Using VASP at the HSEsol level, we looked for a crystal among 14 films that contain antimony whose ionisation energy is 5.9 eV, within 0.1 eV, one calculation at a time. Before the calculations, the structures were relaxed using PBEsol. The band gap of each candidate is already known from earlier calculations:

```
candidate             crystal structure                     film  band gap (eV)
GaInSb2(11-20)                     P3m1                    4.5 Å          1.856
In2SbAs(110)                          –   9 Å, Sb at the surface          1.243
Sn2Sb2Te5(010)                       Cm                    6.2 Å          0.779
Al4SbAs2P(11-20)                    R3m                    8.1 Å          1.488
In3Sb2P(010)                       Imm2                   20.1 Å          0.796
AlSb(110)                   zinc blende                    4.4 Å          2.027
Ga2In2SbAsN2(11-20)                   –   7 Å, Sb at the surface          0.437
In20Sb2As3P15(11-20)                  –  10 Å, Sb at the surface          1.449
Ga3SbAs2(11-20)                    P3m1                    8.3 Å          1.394
InSb(10-10)                           –  12 Å, Sb at the surface          1.158
In3SbAsP(11-20)                    P3m1                    8.7 Å          1.507
AlBSbAs(11-20)                      R3m                    5.8 Å          0.369
Sb2TeSeS(010)                    P2_1/m                    4.1 Å          2.339
Ga4InSbAs4(11-20)                   R3m                    8.3 Å          1.447
```

Earlier results for films that contain antimony suggest that the ionisation energy is mostly higher where the band gap is larger, and the search uses this as a guide.

1. The search starts with AlSb(110), giving 5.7 eV.
2. Below the target, hence a larger band gap: Sb2TeSeS(010), with 2.339 eV, gives 5.8 eV.

This crystal matches the target of 5.9 eV, and the search stops.